A worked example: setting the volume per atom of GaIn3Se2S2 (P3m1) through the biaxial strain in the (0001) plane

We wish to determine the biaxial strain in the (0001) plane that brings the volume per atom of GaIn3Se2S2 (P3m1) to 26.98 Å³, to within 0.09 Å³. The calculations are made in GPAW 26.7.0 with PBE+D3(BJ). The calculations can be carried out only at the following settings: -1.5, 0, +1.5 and +3 %.

To begin with, we try 0 %, and the result is 26.29 Å³. The value so far is too low. We know that stretching a crystal usually gives it more volume, so the next setting to try is +1.5 %. It gives 26.78 Å³. We are still short of the target, although the direction is right. We therefore proceed to +3 % and find 27.24 Å³. This search finds no suitable setting. The target of 26.98 Å³ lies between the results of the neighbouring settings +1.5 % and +3 %, and both are outside the tolerance. The result of +1.5 %, 26.78 Å³, is the closer one. If we draw a straight line between the two results, it reaches the target at about +2.2 %.